Question: which of 12 crystals of space group P-3m1 has a mean nearest-neighbour distance of 2.297 Å, within 0.020 Å? The mean nearest-neighbour distance is calculated for one candidate at a time, with rev-vdW-DF2 in VASP 6.6.1.

The mean atomic mass, already known, is listed for each candidate:

| candidate | mean atomic mass (u) |
|---|---|
| ZnCdTe2 | 108.25 |
| Pt2SeS3 | 94.22 |
| In2TeSe | 109.05 |
| VSnSe2S2 | 65.29 |
| Co2PdSi6 | 43.64 |
| MoSnTe4 | 120.84 |
| Mo2Te3S | 101.13 |
| NbSeS | 67.98 |
| ZrW2S6 | 72.36 |
| NbPt2Se6 | 106.32 |
| Sn2As2Te4S | 103.30 |
| Ge3I4Br2 | 98.37 |

Earlier results for crystals of space group P-3m1 show that those with a higher mean atomic mass mostly have a larger mean nearest-neighbour distance. This guides the choice.

The first calculation, for NbPt2Se6, gives 2.560 Å. To bring the value down, ZrW2S6 is chosen (mean atomic mass 72.36 u, lower). Result: 2.471 Å. Since the value is too high, a crystal with a lower mean atomic mass is chosen next. This is Co2PdSi6, with 43.64 u, and it gives 2.306 Å. Match found. The search ends with this crystal.